**The biaxial strain in the (010) plane that gives Li2CdSnS4 (Pmn2_1) a chosen band gap**

Runs with PBE in GPAW 26.7.0 determine the biaxial strain in the (010) plane at which Li2CdSnS4 (Pmn2_1) has a band gap of 1.921 eV, within 0.010 eV. Runs are possible at -1.5, 0, +1.5 and +3 % only.

The initial setting is -1.5 %, and the result is 1.958 eV. The first result, from a setting at the end of the range, lies above the target. The remaining settings all lie on one side, and the search picks +1.5 % from them. This run returns 1.847 eV. The last two runs, joined by a straight line, point to about -0.5 %. The search takes 0 %, the nearest available, and obtains 1.925 eV. This lies within the tolerance, so the search stops here.

The following table gives all runs in the order in which they were made.

| strain (%) | band gap (eV) |
|---|---|
| -1.5 | 1.958 |
| 1.5 | 1.847 |
| 0 | 1.925 |